**Screening crystals that contain indium for a wanted value of the band gap**

Target: a band gap of 2.11 eV, within 0.10 eV, among 14 crystals that contain indium. Method: mBJ in VASP, one candidate per run. Before these calculations, the crystal structures had been relaxed with r2SCAN.

The following table lists the candidates with their mean atomic mass, which is known beforehand.

```
candidate             mean atomic mass (u)
Sc2AlInN4 (Pmm2)                     35.97
MgAlInTe2S2 (C2)                     69.35
In2CuAsTe2 (I-4m2)                  103.88
GaIn3S4 (I-42m)                      67.80
Y2Sc3In3N8 (Pm)                      48.07
Sc2GaInN4 (Pmm2)                     41.31
TaInO4 (Cmmm)                        59.96
In4Te5O (Cm)                        111.33
YSc2InN4 (Cmmm)                      43.71
GaInHgSe4 (I-4)                     100.15
HfIn4Si2GeO14 (Cm)                   45.03
InBi3Te5Se (Cm)                     145.87
ScInCd2O5 (P6_3/mmc)                 51.62
GaInAs2 (Aem2)                       83.60
```

A guide for the search comes from earlier results for crystals that contain indium. Within this group, a higher mean atomic mass mostly goes with a smaller band gap.

YSc2InN4 is calculated first, and its band gap is 1.62 eV. Since the value is too low, the next crystal should have a lower mean atomic mass. The choice is Sc2AlInN4, at 35.97 u, and it yields 2.07 eV. This crystal is the one that was looked for, so the search ends here.